The task is to determine the biaxial strain in the (001) plane that brings the in-plane stress of HfTeF2 (P4/mmm) to 3.245 GPa, allowing a deviation of 0.400 GPa. Each run is a PBEsol calculation in GPAW 26.7.0. Consider only -2, -1, +1 and +2 %, since runs at any other setting are not possible here.

At −2 %, the calculation yields −5.400 GPa. The current result is too low. It is known that more stretching needs more tensile stress. The search therefore moves to +1 %, which gives 2.254 GPa. Right direction, too small a step. At +2 % the calculation gives 4.209 GPa. The target 3.245 GPa is bracketed by the adjacent settings +1 % and +2 %, but no setting gives a result within the tolerance. Of the two, +2 % is closer, at 4.209 GPa. A linear estimate places the target at about +1.5 %.